# Minimum direct gap of GaN (wurtzite) as a function of biaxial strain in the (11-20) plane

Which biaxial strain in the (11-20) plane brings the minimum direct gap of GaN (wurtzite) to 3.377 eV, within 0.020 eV? PBE0@PBE calculations in GPAW are made at several settings to find out. All calculations use crystal structures relaxed previously with PBEsol. The available settings are limited to 0, +0.8, +1.6 and +2.4 %.

The run at 0 % comes first and gives 3.854 eV.

The starting setting lay at the limit of the range, and its value exceeded the target. All remaining candidates lay on one side of it. +0.8 % was tried next and gave 3.699 eV.

By a straight line through the two latest values, the target lies at about +2.46 %. At +2.4 %, the nearest setting, the result is 3.376 eV.

This is within the tolerance. The search ends after three runs.